**Biaxial strain in the (0001) plane as a control on the density of SiO2 (P3_121)**

At which biaxial strain in the (0001) plane would the density of SiO2 (P3_121) come to 2.32 g/cm³, within 0.01 g/cm³? We answered this with PBE runs in VASP. Runs were possible only at 0, +1.5, +3 and +4.5 %.

Starting at 0 %, we obtained 2.48 g/cm³. The value was too high. Since stretching a crystal usually lowers its density, the next run used +1.5 %, which gave 2.41 g/cm³.

From a straight line through the last two points, the target lay at about +3.4 %. The run at +3 %, the nearest setting, gave 2.35 g/cm³. Moving further in the same direction, we ran at +4.5 % and obtained 2.32 g/cm³. This was within the tolerance, and the search ended after four runs.